## Mean nearest-neighbour distance across crystals that contain vanadium

This entry looks for a mean nearest-neighbour distance of 2.113 Å, to within 0.020 Å, among 11 crystals that contain vanadium, calculating one candidate at a time with vdW-DF-C09 in SIESTA 5.4.2. Known mean atomic mass for all candidates:

| candidate | structure | mean atomic mass (u) |
|---|---|---|
| Ta3VO10 | Pm | 54 |
| HfVN2 | Pmmn | 64 |
| Lu2VAsS8 | I-4m2 | 61 |
| V2AgHO6 | R3 | 31 |
| Ca3NbVO8 | Cm | 30 |
| VBrClO | Imm2 | 46 |
| VWTe2Se2 | P3m1 | 108 |
| VFeO4 | Cmmm | 28 |
| VS2 | CdI2 type | 38 |
| VGaO4 | Cmmm | 31 |
| Li2VSbO6 | R-3 | 28 |

Within crystals that contain vanadium, earlier results mostly pair a higher mean atomic mass with a larger mean nearest-neighbour distance. The selection follows this.

A first calculation on V2AgHO6 returns 1.699 Å. Below target, so the next pick is HfVN2, whose mean atomic mass, 64 u, is higher. Result: 2.129 Å. Found it. This crystal meets the tolerance after two runs.